For GaP (zinc blende), the question was which thickness of a film with (110) faces would bring the ionisation energy to 5.331 eV, within 0.007 eV. Runs with PBEsol in GPAW were made to settle it. Runs could be carried out only at 3.9, 7.8, 11.7 and 15.6 Å, so the search was restricted to these settings.

We began at 3.9 Å and obtained 5.633 eV. With the first run at the end of the available range and its result too high, every remaining candidate lay on one side. We took 11.7 Å next and obtained 5.352 eV. That step moved in the right direction but fell short, so we went on to 15.6 Å and obtained 5.335 eV. This fell within the tolerance, so the search was complete after three runs.

The runs, in the order in which they were made, were as follows.

```json
[
  {"thickness (Å)": 3.9, "ionisation energy (eV)": 5.633},
  {"thickness (Å)": 11.7, "ionisation energy (eV)": 5.352},
  {"thickness (Å)": 15.6, "ionisation energy (eV)": 5.335}
]
```